We look among 10 crystals that contain arsenic for one with a minimum direct gap of 1.0 eV, within 0.2 eV. The candidates are calculated one after the other with revPBE+D3(BJ), using Quantum ESPRESSO. All structures had first been relaxed with PBEsol, and the calculations were then done on them.

The table below gives the mean atomic mass of each candidate, which is known in advance.

<table>
<tr><th>candidate</th><th>structure</th><th>mean atomic mass (u)</th></tr>
<tr><td>Al2GaAsP2</td><td>P3m1</td><td>43.43</td></tr>
<tr><td>Li2MgPbAsPO8</td><td>P3</td><td>34.23</td></tr>
<tr><td>Ga2AsP</td><td>Pmn2_1</td><td>61.34</td></tr>
<tr><td>Al5In3Sb4As2P2</td><td>Cm</td><td>73.64</td></tr>
<tr><td>AlGa2As3</td><td>I-4m2</td><td>65.20</td></tr>
<tr><td>Ga5SbAs4</td><td>I-4m2</td><td>77.01</td></tr>
<tr><td>Ga6AsP5</td><td>P3m1</td><td>54.01</td></tr>
<tr><td>Al4SbAs2P</td><td>P3m1</td><td>51.31</td></tr>
<tr><td>AlGaInAs3</td><td>P3m1</td><td>72.72</td></tr>
<tr><td>BaLi2MgAsPO8</td><td>P3</td><td>29.24</td></tr>
</table>

Since earlier results for crystals that contain arsenic show the minimum direct gap mostly to be smaller when the mean atomic mass is higher, the candidates are chosen with this in mind.

1. We start with AlGaInAs3. Its minimum direct gap is 0.3 eV.
2. The result is below the target. We therefore move to a lower mean atomic mass and take Ga2AsP (61.34 u), which gives 1.0 eV.

At 1.0 eV, the result for Ga2AsP is close enough to 1.0 eV, and two runs were needed to find it.